## Finding the thickness of a film with (0001) faces that gives TiC (P6_3/mmc) the wanted surface energy

Using GPAW 26.7.0 with PBE, I searched for the thickness of a film with (0001) faces at which the surface energy of TiC (P6_3/mmc) comes to 1.611 J/m², within 0.006 J/m². The runs are limited to the following settings: 4.3, 8.6, 12.9 and 17.2 Å.

Run 1 at 17.2 Å comes out at 1.734 J/m². First run: an extreme setting, and the value is too high. There is nothing further out in that direction, so the search moves the other way. 12.9 Å gives 1.724 J/m². Good direction, too small a step. At 8.6 Å the result is 1.695 J/m². The value is closer but not there yet, so 4.3 Å is next. It gives 1.609 J/m². Good enough. The search ends here, after four runs in total.